At which biaxial strain in the (110) plane does HfC (rock salt) reach a density of 13.05 g/cm³, within 0.06 g/cm³? Runs with r2SCAN in VASP answer this. Runs are possible only at -3, -1.5, 0, +1.5 and +3 %.

Starting at +3 %: 12.15 g/cm³.

As stretching a crystal usually lowers its density, a value that is too low calls for a step toward +1.5 %. That run gives 12.44 g/cm³.

The last two runs put the target at about −1.7 % on a straight line. The closest setting, −1.5 %, gives 13.01 g/cm³.

The target is met within tolerance after three runs. No further runs.